We seek the biaxial strain in the (0001) plane at which the effective electron mass of Mg2TiGeO6 (R3) equals 1.448 mₑ to within 0.008 mₑ. The calculations use PBE as implemented in VASP. Runs are limited to -1.6, -0.8, 0, +0.8 and +1.6 %, and no intermediate settings are available.

The initial calculation at 0 % yields 1.367 mₑ. This is too low, and a single run does not show which way to go, so a second run is made at +0.8 %. It gives 1.323 mₑ. Drawing a straight line through the two most recent points gives about −1.47 % for the target. The closest setting we can use is −1.6 %, and it yields 1.451 mₑ. This lies within the tolerance, and the search is complete after three runs in total.

The runs described above are listed in the table below in the order in which they were carried out.

```
strain (%)  electron mass (mₑ)
0                        1.367
0.8                      1.323
−1.6                     1.451
```